**Search among crystals of space group Cm for a target maximum zone-centre phonon frequency without LO shift**

A crystal with a maximum zone-centre phonon frequency without LO shift of 204.07 cm⁻¹, within 20.00 cm⁻¹, is sought among 11 crystals of space group Cm. One candidate at a time is calculated with r2SCAN in the unnamed code.

The candidates and their known mean atomic masses are listed below.

| candidate | mean atomic mass (u) |
|---|---|
| Ga2SiGeO7 | 32.01 |
| AlGaIn2N4 | 47.80 |
| ZnHgSe2 | 105.98 |
| ScAlO3 | 23.99 |
| BaSrTi2O6 | 41.67 |
| Ga6SbAsP4 | 61.58 |
| AlGaIn2As4 | 78.25 |
| Al3GaO6 | 24.67 |
| AlGaIn2P4 | 56.28 |
| Mg2HgSeS2 | 65.38 |
| YAl2InO6 | 35.37 |

Earlier results are available for crystals of space group Cm. They show that the maximum zone-centre phonon frequency without LO shift mostly falls as the mean atomic mass rises, so a higher mean atomic mass points to a lower maximum zone-centre phonon frequency without LO shift. This guides the selection. For Al3GaO6, the first candidate, the maximum zone-centre phonon frequency without LO shift is 822.96 cm⁻¹. Since the value is too high, AlGaIn2As4 is taken next for its higher mean atomic mass of 78.25 u. The result is 350.31 cm⁻¹. The result is above the target. A higher mean atomic mass is chosen next: ZnHgSe2, with 105.98 u, which gives 206.22 cm⁻¹. The crystal therefore meets the target. No further candidates were examined.